Which of 12 films with (001) faces has an ionisation energy of 6.345 eV, to within 0.100 eV? The ionisation energy is calculated for one candidate at a time, with SCAN in VASP. Before these calculations, all structures were relaxed using PBEsol. Earlier calculations have already provided the band gap for all the candidates, which are listed here.

\begin{tabular}{lrrr}
\hline
candidate & crystal structure & film & band gap (eV) \\
\hline
YN(001) & – & 15 Å, Y at the surface & 0.5 \\
Zr3Se2O4(001) & – & 8 Å, Se at the surface & 1.1 \\
Ti3SO5(001) & – & 14 Å, S at the surface & 2.3 \\
Al2O3(001) & C2/m & 10.9 Å & 3.4 \\
Zr3S2O4(001) & – & 8 Å, S at the surface & 1.8 \\
PtP2(001) & Pa-3 & 5.7 Å & 0.6 \\
Zn2Te3O8(001) & C2/c & 17.3 Å & 3.6 \\
Cd2P3I(001) & C2/c & 7.4 Å & 0.3 \\
MnWO4(001) & P2/c & 10.0 Å & 1.5 \\
Ti3SeO5(001) & – & 14 Å, Se at the surface & 1.9 \\
TaAlSeO3(001) & – & 10 Å, Se at the surface & 1.4 \\
MgTa2O6(001) & P4\_2/mnm & 18.4 Å & 3.1 \\
\hline
\end{tabular}

To guide the choice, we rely on earlier results for films with (001) faces: where the band gap is larger, the ionisation energy is mostly higher as well.

Our first candidate, Ti3SeO5(001), gives 6.959 eV. The value lies above the target, and the next choice is therefore TaAlSeO3(001), with a smaller band gap of 1.4 eV. Its result is 6.319 eV. The target of 6.345 eV is met within the tolerance, so this is the crystal we wanted.